Search among 8 crystals that contain aluminium for an effective electron mass of 0.297 mₑ, within 0.030 mₑ. Each effective electron mass is calculated separately, with rev-vdW-DF2 in CP2K.

We start from known values. Earlier calculations give the following band gap for the candidates:

| candidate | structure | band gap (eV) |
|---|---|---|
| AlBN2 | P3m1 | 0.55 |
| Al3SbAs2 | Imm2 | 1.17 |
| AlAgTe2 | I-42d | 1.02 |
| Cs2AlGaS4 | C2 | 3.02 |
| Al2In2SbP3 | Amm2 | 0.42 |
| Al3In2Sb5 | Imm2 | 0.34 |
| ScAlO3 | R3m | 4.03 |
| Al4Se3S | P3m1 | 1.25 |

In crystals that contain aluminium, the effective electron mass is mostly larger where the band gap is larger. Earlier results show this, and we use it to choose.

Start with Al3In2Sb5. Result: 0.032 mₑ. The last result is too low. So a crystal with a larger band gap is next: Al3SbAs2, with 1.17 eV. It gives 0.343 mₑ. By a linear estimate the target lies at a band gap near 1.05 eV. Among those left, AlAgTe2 is closest (1.02 eV). Its result: 0.100 mₑ. The search ends without a match. The results so far and the search rule place the wanted band gap between 1.02 eV and 1.17 eV. No untried candidate has a band gap in that range. The closest result was that of Al3SbAs2, at 0.343 mₑ.